The question was at which biaxial strain in the (0001) plane the minimum direct gap of Y4Zr3HfO14 (R-3m) comes to 5.364 eV, within 0.010 eV. We answered it with PBE0@PBE calculations in GPAW. Structural relaxation was carried out earlier with a separate method, r2SCAN. Only the settings -3, -1.5, 0, +1.5 and +3 % can be computed.

We started at 0 % and obtained 5.444 eV. Since one run alone gives no direction and the value was too high, a second run followed at +3 %. It yielded 5.481 eV.

Reversing the direction, we ran next at -1.5 %, which gave 5.368 eV. This meets the tolerance. In total, the search required three runs.

A complete record of the runs, in the order in which they were made, is given in the table below.

\begin{tabular}{lr}
\hline
strain (\%) & minimum direct gap (eV) \\
\hline
0 & 5.444 \\
3 & 5.481 \\
-1.5 & 5.368 \\
\hline
\end{tabular}